Formation energy among crystals that contain copper

The aim is to identify, among 10 crystals that contain copper, a crystal whose formation energy is -0.28 eV/atom within 0.02 eV/atom. Calculations with SevenNet-0 in SevenNet 0.13.0 are performed on one candidate at a time. The candidates and their known values of the mean atomic mass are presented in the following table.

| candidate | structure | mean atomic mass (u) |
|---|---|---|
| CuAg2Mo2 | I4mm | 94.2 |
| Ce4CdCu2Au | Pmmm | 124.6 |
| Al2CuPtRu2 | P4/mmm | 85.8 |
| CuSeO4 | Cmcm | 34.4 |
| GaCdCuS3 | Cm | 57.0 |
| NiCu2Pt | P3m1 | 95.2 |
| Li2Ga4CuAgS8 | Amm2 | 45.0 |
| CuSbTe2 | R-3m | 110.1 |
| Cu2IBr | P3m1 | 83.5 |
| CuS2 | Pnnm | 42.6 |

The choice of candidates rests on earlier findings for crystals that contain copper, according to which their mean atomic masses and formation energies mostly increase together.

The initial candidate, Li2Ga4CuAgS8, gives a value of -0.77 eV/atom.

As the result is too low, CuAg2Mo2 is chosen next, its mean atomic mass of 94.2 u being higher. It produces 0.34 eV/atom.

A straight line through the last two results places the target at a mean atomic mass of about 66.7 u. Among the remaining candidates, GaCdCuS3 comes nearest, with 57.0 u, and gives -0.57 eV/atom.

This result is too low, so a crystal with a higher mean atomic mass is taken next: Cu2IBr, whose mean atomic mass is 83.5 u. It gives -0.29 eV/atom.

Accordingly, this is the crystal sought, and no further candidates need to be examined.